### Biaxial strain in the (0001) plane required for a target strain normal to the plane in ScGe2SbTe5 (P3m1)

For ScGe2SbTe5 (P3m1), the biaxial strain in the (0001) plane giving a strain normal to the plane of −2.079 %, within 0.200 %, is located through rev-vdW-DF2 calculations in VASP. The available settings are limited to -2.4, -1.2, +1.2 and +2.4 %. No other values can be run.

Starting at −1.2 % gives 0.977 %.

The current value is too high, and a crystal that is stretched in a plane usually gets thinner across it. The search therefore moves to +1.2 %. The result there is −0.961 %.

A straight-line estimate gives about +2.6 %. The nearest setting, +2.4 %, yields −1.948 %.

With this result inside the tolerance, the search ends. It took three runs.